Candidates for a target elastic constant C13 among crystals that contain gallium

This section searches 10 crystals that contain gallium for one with an elastic constant C13 of 124.54 GPa to within 4.00 GPa, calculating the elastic constant C13 of each candidate in turn with SevenNet-l3i5+D3(BJ) in SevenNet.

Table: mean nearest-neighbour distance of the candidates, from earlier calculations.

| candidate | structure | mean nearest-neighbour distance (Å) |
|---|---|---|
| GaNO4 | I-4 | 1.4677 |
| GaIn3Te2Se2 | P3m1 | 2.7016 |
| GaInTe2 | P-6m2 | 2.6909 |
| GaIn4Sb5 | I-4 | 2.7415 |
| ScZn3GaO6 | R3m | 1.9814 |
| GaInP2 | P3m1 | 2.4119 |
| ZnGaTlO4 | R3m | 2.0169 |
| AlGaIn2O6 | P-6m2 | 1.9721 |
| GaInS2 | P-6m2 | 2.4416 |
| GaInSe2 | P-6m2 | 2.5575 |

Earlier results for crystals that contain gallium show that those with a larger mean nearest-neighbour distance mostly have a lower elastic constant C13. This guides the choice of candidates.

1. The first candidate is ZnGaTlO4. Its elastic constant C13 comes out as 117.67 GPa.
2. Since the result falls short of the target, the search turns to AlGaIn2O6, whose mean nearest-neighbour distance is smaller, at 1.9721 Å. Its result is 123.31 GPa.

This is within the tolerance of the target, so this crystal is the one sought.